# Matching a target volume per atom in GaAs (zinc blende) by varying the pressure

The question here is at which pressure the volume per atom of GaAs (zinc blende) reaches 20.8 Å³, within 0.4 Å³. We answer it with r2SCAN calculations in the unnamed code. The calculations are restricted to the following settings: -2, -1, 0, 0.9, 1.8, 2.1, 4.2, 4.5, 9, 15, 18, 22.5, 30, 45 and 60 GPa.

A first calculation at 0 GPa gives a value of 22.7 Å³.

Because pressure lowers the volume per atom, a result that is too high tells us which side of the range to try next. We therefore choose 0.9 GPa and obtain 22.5 Å³.

From a straight line through the latest two values, the target falls at roughly 8.55 GPa. Running the nearest setting, 9 GPa, gives 20.6 Å³.

This lies within the tolerance, which completes the search.